Calculations with rev-vdW-DF2 in CP2K show at which biaxial strain in the (100) plane the in-plane stress of WMo2 (Fmmm) comes to 5.9 GPa, within 1.0 GPa. The available settings are -2, -1, +1 and +2 %. No others can be used.

A first run at −1 % gives −5.5 GPa. The current result is too low. Because more stretching needs more tensile stress, the search turned to +1 %, which gave 5.3 GPa. This is within the tolerance, and the search ends.